Using r2SCAN in VASP 6.6.1, we calculate the volume per atom of 9 crystals that contain sulfur one after the other until one reaches 18.5 Å³ within 0.3 Å³. Before any calculation, we have the mean atomic mass of every candidate, as follows.

| candidate | mean atomic mass (u) |
|---|---|
| SrAs2S6 (P-31m) | 47.8 |
| La2TeS2 (P-3m1) | 93.9 |
| SnPb2S3 (P-3m1) | 104.9 |
| Al5AuS8 (F-43m) | 42.0 |
| AlAuHg2S4 (I-42m) | 94.2 |
| Ag2SO4 (Fddd) | 44.5 |
| MgSnS2 (Pmm2) | 51.8 |
| Ge3SnS4 (C2/m) | 58.1 |
| Zn2Cd3Se2S3 (Cm) | 72.2 |

The choice of candidates draws on earlier results for crystals that contain sulfur: within this group, a larger volume per atom mostly accompanies a higher mean atomic mass. A first calculation, for MgSnS2, returns 21.5 Å³. This result is too high, so we turn to a crystal with a lower mean atomic mass: Al5AuS8, whose mean atomic mass is 42.0 u. It gives 18.3 Å³. With this crystal the search reaches its goal. It takes two runs in all.